Search over the share of Se replaced by Te for ZnSe (zinc blende), target lattice parameter a 6.00 Å, tolerance 0.02 Å. Method Stillinger-Weber, program LAMMPS. Settings that can be run are limited to 0, 25, 50, 75 and 100 %.

Run 1, at 100 %, gives 6.10 Å. The starting setting was the end of the available range, and its value was too high. The search can move in one direction only. Next: 75 %, giving 5.99 Å. The target was 6.00 Å, and this result is within tolerance. Done. The interpolated setting for exactly 6.00 Å is about 77.3 %.